Target: a band gap of 1.527 eV for AlCuO2 (P6_3/mmc), within 0.050 eV. The share of Al replaced by Ga is varied. Runs use r2SCAN in VASP. Runs are available only at 0, 25, 50, 75 and 100 %.

The search starts at 100 %. The result is 1.290 eV. First run: extreme setting, value too low. Remaining settings lie on one side. Run at 50 % gives 1.804 eV. A straight line through the last two runs reaches the target at about 77 %. The nearest setting available is 75 %. It gives 1.522 eV. That is close enough to 1.527 eV. Search done after three runs.